# Searching crystals of space group Imma for a given Debye temperature

Let's find a crystal among 11 crystals of space group Imma whose Debye temperature is 506.97 K, within 10.00 K. We run SevenNet with SevenNet-l3i5 on one candidate at a time.

Each candidate's volume per atom is already known from earlier calculations, and the table collects them:

```
candidate  volume per atom (Å³)
GaBiO3                    12.09
TiVC2                      9.58
K2Mg2SbAs                 30.46
TiCoIr                    14.07
CoIrMo                    13.76
LaYHf2O7                  13.81
MgGaInO4                  12.04
TaCoIr                    14.35
TiMoN                     12.15
CdAl2O4                   10.95
BaYO3                     17.38
```

We can use a trend from earlier results: among crystals of space group Imma, when the volume per atom goes up, the Debye temperature mostly goes down. So when the Debye temperature should be lower, we pick a candidate whose volume per atom is larger.

First up is TiCoIr, with a Debye temperature of 318.25 K. This is below the target. The next crystal is TiVC2, whose volume per atom of 9.58 Å³ is smaller. It gives 846.66 K. The linear estimate from the last two results is a volume per atom of about 12.47 Å³. We take TiMoN (12.15 Å³), the closest one left, and get 509.78 K. This is the one, so we stop the search here.